Which of 12 crystals of space group Amm2 has a minimum direct gap of 0.54 eV, within 0.09 eV? Calculations with LDA in CP2K 2026.2 are run for one candidate at a time. Before these calculations, all structures had been relaxed with rVV10.

The candidates and their known mean atomic masses are listed below.

```
candidate,mean atomic mass (u)
AlB2Sb3,69
Sn2SeS,87
ScGaBN3,28
AlBN2,16
AlB2As3,46
AlB2P3,24
AlB3N4,14
AlGaBN3,25
Ge2SeS,64
GaInBN3,40
AlB2N3,15
Pb2SeS,131
```

Among crystals of space group Amm2, a higher mean atomic mass mostly goes with a smaller value of the minimum direct gap, according to earlier results. The search uses this relation. The first candidate is Sn2SeS. Its minimum direct gap comes out as 0.38 eV. Since the result is too low, a candidate with a lower mean atomic mass is chosen. AlB2Sb3 has a mean atomic mass of 69 u and gives 0.58 eV. This crystal is therefore the one sought, and the search ends.